This part of the report searches for the biaxial strain in the (0001) plane that gives SiGe3 (P3m1) a maximum zone-centre phonon frequency without LO shift of 388 cm⁻¹, within 2 cm⁻¹, based on calculations with PBEsol in GPAW. Only the settings -1.2, 0, +1.2 and +2.4 % were available for the runs.

A first run was made at +2.4 % and gave 374 cm⁻¹. A value below the target was obtained in the first run, which used a setting at one end of the range. The search is therefore continued on the one remaining side, with 0 %. The result is 396 cm⁻¹. From a linear estimate based on the last two runs, the target should be reached at about +0.9 %. Running at the nearest available setting, +1.2 %, gives 387 cm⁻¹. That is within the tolerance, so this run concluded the search.